Among 13 crystals that contain yttrium, the aim is a maximum zone-centre phonon frequency without LO shift of 317.75 cm⁻¹ (tolerance 20.00 cm⁻¹). Candidates are calculated one by one using LDA in Quantum ESPRESSO 7.5.

Previous calculations provide the following values of bulk modulus for the candidates:

\begin{tabular}{lrr}
\hline
candidate & structure & bulk modulus (GPa) \\
\hline
YScN2 & P4/mmm & 197.1 \\
YSc2AlN4 & R3m & 218.8 \\
YS & rock salt & 111.3 \\
YScAl2N4 & P2/m & 224.9 \\
Y2ScAlN4 & Cmmm & 190.7 \\
YGaN2 & P3m1 & 137.7 \\
YAg2 & cubic Laves & 100.0 \\
Y3C2Br & P-3m1 & 96.5 \\
YScGaN3 & P3m1 & 206.4 \\
Y2Al3GaN6 & P3m1 & 219.8 \\
YScAlN3 & P3m1 & 215.4 \\
YSe & rock salt & 94.0 \\
YHg & CsCl type & 81.1 \\
\hline
\end{tabular}

The choice of the next candidate follows a trend seen in earlier results for crystals that contain yttrium: a higher bulk modulus mostly accompanies a higher maximum zone-centre phonon frequency without LO shift.

Starting with YGaN2, we obtain a maximum zone-centre phonon frequency without LO shift of 653.10 cm⁻¹. Since the value lies above the target, we choose YHg, a crystal with a lower bulk modulus (81.1 GPa). It returns 104.56 cm⁻¹. A linear estimate from the last two results places the target near a bulk modulus of 103.1 GPa. The closest remaining candidate, YAg2 at 100.0 GPa, yields 234.07 cm⁻¹. The last two results, joined by a straight line, point to a bulk modulus of roughly 112.2 GPa. YS, with 111.3 GPa, is nearest among those left and returns 308.81 cm⁻¹. With the target of 317.75 cm⁻¹ met, this crystal is the one sought, found after four runs.